CaTi2PbO6 (P4/mmm): adjusting pressure to obtain a required lattice parameter a

At which pressure does the lattice parameter a of CaTi2PbO6 (P4/mmm) reach 5.4287 Å, within 0.0040 Å? This is determined here through PBEsol calculations in GPAW. Only the settings 0, 2, 4 and 8 GPa are accessible to the calculations.

At 0 GPa, the initial calculation yields 5.4981 Å. At this stage the result is too high. It is known that pressure usually shortens the lattice parameters. The search therefore moves to 4 GPa, where the value is 5.4616 Å. From the last two runs, a linear estimate puts the target at approximately 7.6 GPa. The nearest setting that can be used is 8 GPa, which gives 5.4280 Å. This meets the target within the tolerance. The search concludes after three runs.